### Finding the share of Cd replaced by In at which Cd4Se3S (Pm-3m) reaches a target lattice parameter a

To find the share of Cd replaced by In that brings the lattice parameter a of Cd4Se3S (Pm-3m) to 5.603 Å (tolerance 0.003 Å), we ran a series of PET-OMAD-S calculations in UPET 0.3.1. Only the settings 0, 6.25, 12.5 and 25 % are accessible in the present set of runs.

Our initial setting of 0 % gives 5.579 Å. 6.25 % was tried next, because the first run, made at the end of the range of settings, gave a value that was too low and left candidates on one side only. It gave 5.584 Å.

Linear estimation from the last two results places the target near 30.0 %, so we ran 25 %, which yields 5.610 Å. The target lies between the results at 6.25 % and 25 %, so 12.5 % was tried next. It gives 5.593 Å. Linear interpolation between the results for the adjacent settings 12.5 % and 25 % reaches the target of 5.603 Å at about 19.9 %, but no available setting lies there. Both results fall outside the tolerance, and the closer one, 5.610 Å, belongs to 25 %.

A full record of the runs, kept in the order of execution, is given in the table below.

| share replaced (%) | a (Å) |
|---|---|
| 0 | 5.579 |
| 6.25 | 5.584 |
| 25 | 5.610 |
| 12.5 | 5.593 |